### Adjustment of volume per atom toward a set pressure for Zn (bcc)

At which volume per atom does the pressure of Zn (bcc) come to 0 GPa, within 1 GPa? This was answered with r2SCANh calculations in the unnamed plane-wave code. Runs were possible only at 14.832, 15.76, 16.069 and 16.378 Å³.

A first calculation at 16.378 Å³ returned -7 GPa. It is known that a smaller volume means a higher pressure. Because the current value was too low, 15.76 Å³ was chosen next. It gave -5 GPa.

The value approached the target without reaching it, so 14.832 Å³ was tried next. It returned 0 GPa. The tolerance was met at this point, and the search for 0 GPa was complete.